**Tuning the surface energy of TaB2 (P6/mmm) by thickness of a film with (11-20) faces**

At which thickness of a film with (11-20) faces does TaB2 (P6/mmm) have a surface energy of 2.482 J/m²? Tolerance 0.003 J/m². Runs use PET-OMat-S in UPET. We can compute at 4.6, 6.2, 7.7 and 9.3 Å and at no other settings.

First run at 6.2 Å: 2.522 J/m². Too high. One run does not show which way to go. Second run at 7.7 Å: 2.492 J/m².

Right direction, not far enough. Next: 9.3 Å. It gives 2.484 J/m². 2.484 J/m² at 9.3 Å. Close enough to 2.482 J/m². Search finished after three runs.

The runs above, listed in order:

```
thickness (Å),surface energy (J/m²)
6.2,2.522
7.7,2.492
9.3,2.484
```